This search looked for the strain along [001] under uniaxial stress that brought the density of Fe15Co (Pm-3m) to 8.477 g/cm³, within 0.004 g/cm³, using PBEsol calculations in Quantum ESPRESSO. Only -1, 0, +1 and +2 % were available as settings for the runs.

A first run was made at 0 %, giving 8.503 g/cm³. The value so far was too high. Since stretching a crystal usually lowers its density, the next run used +1 %, which gave 8.476 g/cm³. That value was close enough to 8.477 g/cm³, and the search stopped there, having taken two runs. By interpolation between the runs, the value would be exactly 8.477 g/cm³ at about +0.96 %.